Target: a density of 11.909 g/cm³ for W2N3 (P6_3/mmc), within 0.020 g/cm³, reached by adjusting the strain along [0001] under uniaxial stress. Each run is an r2SCAN+D3(BJ) calculation in VASP. Only the settings 0, +1.2, +2.4 and +3.6 % can be used for runs.

First, +3.6 % is tried, giving 11.766 g/cm³.

The value so far is too low. Since stretching a crystal usually lowers its density, +1.2 % was run next. It gave 12.037 g/cm³.

A linear estimate from the last two runs puts the target near +2.3 %. The closest setting available is +2.4 %, which gives 11.901 g/cm³.

This is within the tolerance of the target, and the search ends.